## Si3GeSnC3 (P3m1): pressure required for a target density

For Si3GeSnC3 (P3m1), the aim is a density of 4.57 g/cm³, within 0.01 g/cm³, by adjusting the pressure. Each run is calculated with rev-vdW-DF2 in VASP 6.6.1. No settings other than 0, 1, 2, 3 and 4 GPa were accessible to the calculations.

A first calculation at 0 GPa gives 4.54 g/cm³. Since pressure raises the density and the present value is too low, 2 GPa is the natural next setting. It yields 4.62 g/cm³. By a linear estimate from the last two runs, the target lies at about 0.8 GPa. The nearest setting, 1 GPa, yields 4.59 g/cm³. Between the neighbouring settings 0 GPa and 1 GPa the value passes through the target of 4.57 g/cm³, but neither result is within the tolerance. Of the two, 1 GPa comes closest, with 4.59 g/cm³. Interpolating linearly, the target would be reached near 0.6 GPa.